Question: at which strain along [110] under uniaxial stress does the mean nearest-neighbour distance of HgRu3C (Pm-3m) reach 2.2130 Å, within 0.0010 Å? Calculations with PBE in Quantum ESPRESSO are used to answer it. Only the following settings can be checked: -3, -2, -1 and 0 %.

The first run, at 0 %, gives 2.2206 Å. Current result: too high. It is known that stretching a crystal usually moves its atoms apart. That points to -2 %, which gives 2.2043 Å.

A straight line through the last two runs reaches the target at about -0.9 %. The nearest available setting is -1 %, which gives 2.2124 Å. Since this is within tolerance, the search ends after three runs.